For Sc2ZnSnO6 (P-6m2), the pressure is sought that gives a volume per atom of 12.31 Å³, with a tolerance of 0.03 Å³. All runs use PET-OMat-S in UPET. The protocol allows calculations at 0, 2, 4 and 8 GPa and at no intermediate or further settings.

Run 1, at 0 GPa, gives 12.46 Å³. The current result is too high. It is known that pressure lowers the volume per atom, so the search moves to 4 GPa, where the value is 12.16 Å³. Drawing a straight line through the two latest results puts the target near 2.0 GPa, so the next run is at 2 GPa. It gives 12.31 Å³. With this result inside the tolerance, the search is concluded.